**Results of the ionisation energy search over films that contain magnesium**

The question was which of 13 films that contain magnesium has an ionisation energy of 5.3 eV, within 0.1 eV. I calculated the ionisation energy one candidate at a time with PBEsol in VASP.

Here is the band gap for each candidate, taken from earlier calculations:

| candidate | crystal structure | film | band gap (eV) |
|---|---|---|---|
| MgZnSeS(11-20) | P3m1 | 7.9 Å | 2.62 |
| Sr2MgH6(10-10) | P-3m1 | 9.4 Å | 1.53 |
| MgCdAsCl(11-20) | P3m1 | 6.6 Å | 0.62 |
| Mg3Zn5Sn2O10(11-20) | – | 8 Å, Sn at the surface | 1.85 |
| MgZn2CdS4(11-20) | P3m1 | 7.8 Å | 2.44 |
| MgZn2P2(11-20) | – | 8 Å, Zn at the surface | 0.90 |
| MgCd4Se4S(100) | Imm2 | 6.4 Å | 1.50 |
| MgCdSe2(110) | I-42d | 12.7 Å | 1.87 |
| MgS(11-20) | wurtzite | 10.1 Å | 3.38 |
| Mg2PCl(11-20) | P-6m2 | 4.5 Å | 1.94 |
| MgGeAsP(11-20) | R3m | 8.0 Å | 0.35 |
| Mg4CdO5(010) | Immm | 6.5 Å | 2.22 |
| La2MgTiO6(11-20) | R-3 | 8.4 Å | 3.14 |

The guide here was a trend from earlier results for films that contain magnesium, in which a larger band gap mostly comes with a higher ionisation energy. I started with MgCdAsCl(11-20), which gave 5.1 eV. With the result too low, MgZn2P2(11-20) came next because of its larger band gap (0.90 eV). It gave 4.6 eV. That moved away from the target. So for MgZn2P2(11-20) the band gap alone doesn't decide it. To bring the value up, I chose Sr2MgH6(10-10), with a larger band gap of 1.53 eV, and it gave 2.8 eV. With Sr2MgH6(10-10), the value went the wrong way despite the rule of thumb. The band gap evidently isn't the whole story. To bring the value up, I chose MgS(11-20), with a larger band gap of 3.38 eV, and it gave 6.5 eV. A straight line through the last two results puts the target at a band gap of about 2.78 eV. Of the candidates left, MgZnSeS(11-20) comes nearest (2.62 eV), and it gave 6.2 eV. With the result too high, Mg3Zn5Sn2O10(11-20) came next because of its smaller band gap (1.85 eV). It gave 5.3 eV. That puts it within the tolerance, so I stopped the search with this crystal.